Which of the crystals of space group P3m1 that contain selenium has the wanted mean nearest-neighbour distance

Which of 14 crystals of space group P3m1 that contain selenium has a mean nearest-neighbour distance of 2.66 Å, within 0.01 Å? We calculated the mean nearest-neighbour distance one candidate at a time with optB88-vdW in SIESTA 5.4.2.

Below, each candidate is shown with its known mean atomic mass.

| candidate | mean atomic mass (u) |
|---|---|
| Ga2Tl2Se3S | 102 |
| TaCrSe2S2 | 76 |
| PtTeSe | 134 |
| ZnHgSe2 | 106 |
| Mg3HgSeS3 | 56 |
| In4Te2SeS | 103 |
| Al4Se3S | 47 |
| Ga3InSe2S2 | 68 |
| HfSeS | 97 |
| Ga4Te2SeS | 81 |
| Ga4Se3S | 68 |
| Zn6Te2Se3S | 76 |
| Al4Te2SeS | 59 |
| ZrSeS | 67 |

Among crystals of space group P3m1 that contain selenium, a higher mean atomic mass has mostly gone with a larger mean nearest-neighbour distance in earlier results, and this guides which candidate to try.

A first calculation for ZrSeS yields a mean nearest-neighbour distance of 2.62 Å. Since the result is too low, we chose TaCrSe2S2, whose mean atomic mass is higher at 76 u, and obtained 2.46 Å. With TaCrSe2S2 the value moved the wrong way, so the mean atomic mass is not the only factor at work, and we carried on with the remaining candidates. Since the result is too low, we chose PtTeSe, whose mean atomic mass is higher at 134 u, and obtained 2.66 Å. This is within the tolerance, so the crystal sought has been found after three runs.